### Locating a prescribed Debye temperature within crystals of three elements

The aim is to find, among 10 crystals of three elements, one with a Debye temperature of 237.9 K, within 20.0 K. Candidates are calculated one after the other with PET-OMAD-S in UPET 0.3.1.

Earlier calculations give the mean nearest-neighbour distance of each candidate:

```
candidate         mean nearest-neighbour distance (Å)
Al3PN2 (P3m1)                                    1.97
Sc2SnTe4 (I-4m2)                                 2.88
Ti3VSi8 (Pmm2)                                   2.47
Hf3Ge3N8 (R-3m)                                  1.97
AuPdSn8 (C222)                                   2.79
Cd4Se3S (Cm)                                     2.58
HfTi2B6 (R-3m)                                   1.97
LuBSe3 (R-3c)                                    2.11
Al2GaN3 (I-4m2)                                  1.90
Sc4SeS3 (Pm-3m)                                  2.61
```

For crystals of three elements, earlier results link a larger mean nearest-neighbour distance to a lower Debye temperature in most cases. Candidates are chosen with this in mind. First, HfTi2B6 is calculated. Result: 894.8 K. The result exceeds the target. Next comes Sc2SnTe4, whose mean nearest-neighbour distance is larger at 2.88 Å. Result: 233.4 K. The crystal meets the criterion, so no further candidate is needed. Total: two runs.